### Biaxial strain in the (001) plane and the mean nearest-neighbour distance of NaLiSe (half-Heusler)

The biaxial strain in the (001) plane required for NaLiSe (half-Heusler) to have a mean nearest-neighbour distance of 2.816 Å, within a tolerance of 0.002 Å, is found through a series of PBE calculations in CP2K 2026.2. Calculations are available only at the settings -2.25, -1.5, -0.75 and 0 %.

The opening run is made at 0 % and gives 2.828 Å. Physical reasoning fixes the next step. The present value is too high, and stretching a crystal usually moves its atoms apart, so the search continues with -0.75 %, giving 2.817 Å. With the result inside the tolerance, the search is complete after two runs.